Looking through sheets that contain magnesium for the required electron affinity

The question is which of 8 sheets that contain magnesium has an electron affinity of 3.111 eV, within 0.070 eV. I answer it by calculating the candidates one after another with PBE+D3(BJ) in the unnamed code. I start from earlier calculations, which give the band gap for every candidate:

```
candidate          form  band gap (eV)
MgCdCl4        2 layers           4.10
MgCl2          2 layers           5.91
MgZnH4O4       2 layers           2.56
MgSbSe3    single layer           1.05
MgAl2H8    single layer           4.68
MgCdI4     single layer           2.30
MgSn2O3        2 layers           0.54
MgAu2SiS4  single layer           1.87
```

Earlier results for sheets that contain magnesium show that those with a larger band gap mostly have a smaller electron affinity, and I used this to guide my choice. I started with MgSn2O3. Its electron affinity comes out as 3.572 eV. Above target, so the next candidate is MgSbSe3, with a larger band gap of 1.05 eV. It gives 4.832 eV. For MgSbSe3 the value moved the wrong way, contrary to what the rule of thumb suggests. So the band gap does not decide everything, and I carry on. Since the result is too high, I moved to MgCdCl4, whose band gap is larger at 4.10 eV. The result is 3.797 eV. The value is above the target. I therefore chose MgAl2H8, with its larger band gap of 4.68 eV, and got 3.141 eV. This crystal is the one that matches the target of 3.111 eV, so the search is complete.